The question is which of 13 crystals that contain phosphorus has a longitudinal speed of sound of 7.846 km/s, within 0.200 km/s. To answer it, the longitudinal speed of sound is calculated with PBE+D4 in CP2K, one candidate after the other. Earlier calculations give the mean nearest-neighbour distance for every candidate, as shown in the table.

| candidate | mean nearest-neighbour distance (Å) |
|---|---|
| AlIn2AsP2 (P3m1) | 2.4957 |
| AlP (wurtzite) | 2.3592 |
| NaSrIn3P4 (P-43m) | 2.6636 |
| In3SbAsP (Cm) | 2.6240 |
| In3AsP2 (I-4m2) | 2.5796 |
| InP (rock salt) | 2.7408 |
| InP (zinc blende) | 2.5577 |
| BP (wurtzite) | 1.9418 |
| In3SbP2 (P3m1) | 2.6018 |
| InP (wurtzite) | 2.5562 |
| Al3AsP2 (Imm2) | 2.3756 |
| InBPN (P3m1) | 1.8198 |
| In4SbAsP2 (P-4m2) | 2.6244 |

Earlier results for crystals that contain phosphorus show that those with a larger mean nearest-neighbour distance mostly have a lower longitudinal speed of sound. This guides the choice of candidates. We start with AlIn2AsP2, which gives 5.066 km/s. To bring the value up, the search moves to a smaller mean nearest-neighbour distance. With 1.9418 Å, BP is chosen, and it gives 11.435 km/s. A linear estimate from the last two results places the target near a mean nearest-neighbour distance of 2.2539 Å. The closest remaining candidate is AlP (2.3592 Å), which yields 7.964 km/s. The result is close enough to 7.846 km/s, so this crystal is the one the search was looking for.